Crystals that contain carbon: selection by density

Among 10 crystals that contain carbon, we look for one with a density of 2.2 g/cm³ ± 0.5 g/cm³. Candidates are calculated one by one with r2SCAN+D3(BJ)-ATM+SOC in the unnamed plane-wave code.

The mean atomic mass of each candidate is already known:

| candidate | structure | mean atomic mass (u) |
|---|---|---|
| H4CSN2 | Pmc2_1 | 10 |
| H4SeCN2 | Pmc2_1 | 15 |
| H4CN2O | Pnma | 8 |
| Nb4CN2 | I-4m2 | 59 |
| WC | rock salt | 98 |
| Hf4CN2 | I-4m2 | 108 |
| TeH4CN2 | Pnma | 21 |
| V2GaC | P6_3/mmc | 46 |
| Ti4CN2 | I-4m2 | 33 |
| Zr4CN2 | I-4m2 | 58 |

Earlier results for crystals that contain carbon show that those with a higher mean atomic mass mostly have a higher density. This guides the choice. Starting with H4CN2O, the calculation gives 1.6 g/cm³. The result is below the target. A higher mean atomic mass is needed, so H4CSN2 (10 u) comes next and gives 1.5 g/cm³. Against the rule of thumb, the result for H4CSN2 lies further from the target. Mean atomic mass alone does not decide the outcome, and the search goes on. To raise the result, the next crystal has a higher mean atomic mass: H4SeCN2, 15 u, giving 2.2 g/cm³. This crystal meets the target 2.2 g/cm³, and the search ends.